# Adjusting the mean nearest-neighbour distance of GaAlP2 (P3m1) by varying the biaxial strain in the (0001) plane

The task is to find the biaxial strain in the (0001) plane at which GaAlP2 (P3m1) has a mean nearest-neighbour distance of 2.365 Å, allowing a deviation of 0.002 Å. To do so, we perform calculations with PET-MAD-S 1.6 in UPET. Only the settings -2, -1, 0, +1 and +2 % are available for the calculations.

To begin with, we try +1 %, and the result is 2.378 Å.

Our result is too high, and we use what is known to decide the next step. As stretching a crystal usually moves its atoms apart, the appropriate setting is -1 %. With it we obtain 2.349 Å.

Assuming a straight line through the two most recent points, we expect the target at about +0.1 %. The run at 0 %, the nearest available setting, gives 2.365 Å.

This lies within the tolerance, and we stop the search at this point.

The table below lists all the runs described above, in the order in which they were carried out.

```
strain (%)  mean nearest-neighbour distance (Å)
1                                         2.378
-1                                        2.349
0                                         2.365
```